**Setting the band gap of H3C4S2NO (P-1) by varying the pressure**

Using r2SCANh in the unnamed code, we search for the pressure at which the band gap of H3C4S2NO (P-1) equals 1.345 eV, give or take 0.040 eV. The crystal structures had been relaxed beforehand with a different method, HSE06+D3. Since calculations could be done at 0, 2, 4 and 6 GPa only, the question must be answered among these values.

The first run, at 0 GPa, gives 1.903 eV.

The first run used a setting at the end of the available range, and its result was too high. Only settings on one side therefore remain, and the next to try is 4 GPa, which gives 1.357 eV.

Since this is within the tolerance of the target value, the search is complete after two runs.